Target: a mean nearest-neighbour distance of 2.4871 Å ± 0.0020 Å for LiScTeS (Pmm2). Parameter varied: biaxial strain in the (001) plane. Method: PBEsol, GPAW 26.7.0. The available settings are limited to -3, -2, -1 and 0 %, and each run uses one of these.

Run 1, at 0 %, gives 2.5012 Å.

At this stage the result is too high, and stretching a crystal usually moves its atoms apart. Setting -1 % is therefore run next. It gives 2.4876 Å.

With this result inside the tolerance, the search is concluded.